We are looking among 14 crystals that contain phosphorus for one with a volume per atom of 22.06 Å³, give or take 0.70 Å³. Candidates are calculated one by one with r2SCAN in VASP.

For reference, the known values of mean atomic mass are:

| candidate | mean atomic mass (u) |
|---|---|
| NbP2 (P6/mmm) | 51.62 |
| GeP2 (Pa-3) | 44.86 |
| In5Sb2AsP2 (Cm) | 95.45 |
| Ga7As6P (R3m) | 69.18 |
| MgVPO6 (Cm) | 22.47 |
| Al2PN (P-3m1) | 24.74 |
| Zn3As2P4 (P-43m) | 52.21 |
| Al5AsP3N (R3m) | 31.68 |
| SrGa2P2 (P6_3/mmc) | 57.80 |
| GaIn3P4 (I-43m) | 67.26 |
| Ga4SbAsP2 (Pm) | 67.19 |
| Al4InSb4P (I-4) | 74.08 |
| LaCuPO (R-3m) | 62.36 |
| TaNb2P3 (C2/m) | 76.61 |

The choice is guided by earlier results for crystals that contain phosphorus, where a higher mean atomic mass usually came with a larger volume per atom.

Our first run is on Al4InSb4P, which gives 28.33 Å³. Above target, so on to NbP2, where the mean atomic mass is lower (51.62 u). It gives 14.75 Å³. Linear estimate from the last two results: a mean atomic mass of about 63.71 u. Among the candidates left, LaCuPO is closest (62.36 u) and gives 17.54 Å³. Below target, so on to Ga7As6P, where the mean atomic mass is higher (69.18 u). It gives 22.37 Å³. The search is done, since this crystal is the match. Total: four runs.